Target: a density of 6.11 g/cm³ for YGe2SbTe5 (P3m1), within 0.03 g/cm³. Calculations with rev-vdW-DF2 in VASP 6.6.1 search over pressure. Runs can be made at 0, 1, 2 and 4 GPa and at no other settings.

The first run, at 1 GPa, gives 6.20 g/cm³. The value so far is too high. Since pressure raises the density, the next run uses 0 GPa, which gives 6.06 g/cm³. The search ends without a match. The target of 6.11 g/cm³ falls between the results for 0 GPa and 1 GPa, both outside tolerance. 0 GPa comes closest with 6.06 g/cm³, and linear interpolation puts the target at about 0.4 GPa.